Looking among crystals of two elements for one with a given maximum zone-centre phonon frequency without LO shift

The question is which of 13 crystals of two elements has a maximum zone-centre phonon frequency without LO shift of 99 cm⁻¹, within 20 cm⁻¹. The maximum zone-centre phonon frequency without LO shift is calculated with LAK in VASP, one candidate at a time.

For each candidate, the volume per atom is available from earlier calculations:

```json
[
  {"candidate": "WO3", "structure": "ReO3 type", "volume per atom (Å³)": 13.89},
  {"candidate": "ScN", "structure": "rock salt", "volume per atom (Å³)": 11.62},
  {"candidate": "SiC", "structure": "zinc blende", "volume per atom (Å³)": 10.41},
  {"candidate": "AlP", "structure": "wurtzite", "volume per atom (Å³)": 20.77},
  {"candidate": "AlN", "structure": "rock salt", "volume per atom (Å³)": 8.23},
  {"candidate": "Rb2Se", "structure": "antifluorite", "volume per atom (Å³)": 43.65},
  {"candidate": "OsSi", "structure": "CsCl type", "volume per atom (Å³)": 12.78},
  {"candidate": "LaTe", "structure": "rock salt", "volume per atom (Å³)": 35.94},
  {"candidate": "TaRu", "structure": "CsCl type", "volume per atom (Å³)": 16.35},
  {"candidate": "SnC", "structure": "zinc blende", "volume per atom (Å³)": 16.58},
  {"candidate": "NbN", "structure": "rock salt", "volume per atom (Å³)": 11.05},
  {"candidate": "Mg3Pd", "structure": "Cu3Au type", "volume per atom (Å³)": 18.61},
  {"candidate": "BaS", "structure": "rock salt", "volume per atom (Å³)": 33.93}
]
```

To pick the next candidate, it helps that earlier results for crystals of two elements show the maximum zone-centre phonon frequency without LO shift mostly falling as the volume per atom rises: a larger volume per atom tends to mean a lower maximum zone-centre phonon frequency without LO shift.

Starting with SnC, the result is 564 cm⁻¹.

To bring the value down, Rb2Se is next, as its volume per atom is larger (43.65 Å³). The result is 106 cm⁻¹.

Close enough: this is the crystal that was wanted.